Which of 10 crystals that contain boron has a volume per atom of 12.69 Å³, within 0.50 Å³? The volume per atom is calculated for one candidate at a time with PBEsol in VASP 6.6.1.

The mean atomic mass of each candidate is already known and listed below.

```
candidate    structure  mean atomic mass (u)
AlBN2           Pmn2_1                 16.45
In4B2As3P3          Cm                 66.55
Zr2RuB        P6_3/mmc                 73.58
La4B2N2O3           Cm                 59.39
In5BN6            P31m                 55.75
Al3B2Sb2As3        R3m                 57.09
AlB2BiO6            C2                 35.36
CrFe2B3           Amm2                 32.69
AlInB10As12         Cm                 47.87
GaBAsN            P3m1                 42.37
```

Among crystals that contain boron, a higher mean atomic mass has mostly gone with a larger volume per atom in earlier results, and the search uses this.

The calculation for In5BN6, the first candidate, gives 13.36 Å³. Since the value exceeds the target, GaBAsN follows, with a lower mean atomic mass of 42.37 u. It yields 12.71 Å³. This result lies within the tolerance, which identifies the crystal being searched for.